Screening crystals with the half-Heusler structure by maximum zone-centre phonon frequency without LO shift

The task is to find which of 9 crystals with the half-Heusler structure has a maximum zone-centre phonon frequency without LO shift of 229 cm⁻¹, give or take 4 cm⁻¹. Each candidate is calculated in turn with PBE, using CP2K. The mean atomic mass of every candidate is already known and is listed in the table below.

```
candidate  mean atomic mass (u)
MnAuSn                      124
NiRuSi                       63
KAgO                         54
YNiBi                       119
YPtBi                       164
YPdBi                       135
MnAuSi                       93
MnCuSb                       80
GaCuSi                       54
```

Earlier results for crystals with the half-Heusler structure show that those with a higher mean atomic mass mostly have a lower maximum zone-centre phonon frequency without LO shift. This trend guides the choice among the candidates.

The calculation for MnCuSb, the first candidate, gives 181 cm⁻¹. This is too low, so the next candidate should have a lower mean atomic mass: KAgO, with 54 u. It gives 227 cm⁻¹. The target of 229 cm⁻¹ has now been reached closely enough, and this crystal ends the search after two runs.